In this exercise, the biaxial strain in the (010) plane is varied until the minimum direct gap of In2SiGeO7 (Cm) lies within 0.010 eV of 3.127 eV. The minimum direct gap is calculated with r2SCAN in the unnamed code. Before these calculations, the structures had been relaxed with another method, PBEsol. You may choose from -2, -1, 0, +1 and +2 %, and no other settings are possible.

A first calculation at −2 % yields 3.345 eV. Since the starting setting was an extreme one and its result came out too high, the search can only move in one direction. Trying −1 % gives 3.273 eV. A straight line through the last two runs reaches the target at about +1.0 %. The nearest available setting is +1 %, which gives 3.122 eV. With this, the result is within the tolerance and we stop after three runs.